Task: which of 11 crystals of 5 elements has a Debye temperature of 454.13 K, within 10.00 K? We calculate the Debye temperature with PET-OMat-S in UPET, one candidate at a time.

Earlier calculations provide one more number per candidate, the mean nearest-neighbour distance. See the table.

```
candidate,mean nearest-neighbour distance (Å)
LiFe3Co3SiGe3 (R3m),2.3888
Zn3SiGe2C3S3 (P31c),2.0740
Ba2Mg3ZrHfCo2 (Pm),2.8240
Ti2NbVCr2N6 (P3m1),2.0857
Co4CuIrWMo (Pm),2.5297
LiCdAgSiSe4 (I-4),2.4342
AlGaInTe2S2 (Pm),2.5359
Al4Cu2AsPSe4 (C222),2.4106
CdCuAgSnSe4 (I-4),2.5173
ZrHfTaNbO8 (Cmm2),2.0492
Mg3ZnTe2SeS (Pm),2.5599
```

Earlier results for crystals of 5 elements show a pattern. Those with a larger mean nearest-neighbour distance mostly have a lower Debye temperature. This guides our choice. The first candidate is ZrHfTaNbO8. The calculation gives 465.48 K. The result is too high. Next comes a crystal with a larger mean nearest-neighbour distance. We take Zn3SiGe2C3S3 (2.0740 Å) and get 526.38 K. Zn3SiGe2C3S3 gives a result further from the target. This contradicts the rule of thumb. Other things besides the mean nearest-neighbour distance matter. We keep searching. Since the value was above the target, the search moved to a larger mean nearest-neighbour distance with Ti2NbVCr2N6, at 2.0857 Å, which gave 694.45 K. The rule of thumb fails for Ti2NbVCr2N6. Its result moved away from the target. So the mean nearest-neighbour distance alone does not decide it. We go on. Being too high, the value calls for a larger mean nearest-neighbour distance. For LiCdAgSiSe4, with 2.4342 Å, the result is 212.55 K. The result is too low, so we go to a smaller mean nearest-neighbour distance. The next candidate is LiFe3Co3SiGe3 (mean nearest-neighbour distance 2.3888 Å). We get 458.67 K. This matches the target of 454.13 K. The search ends here.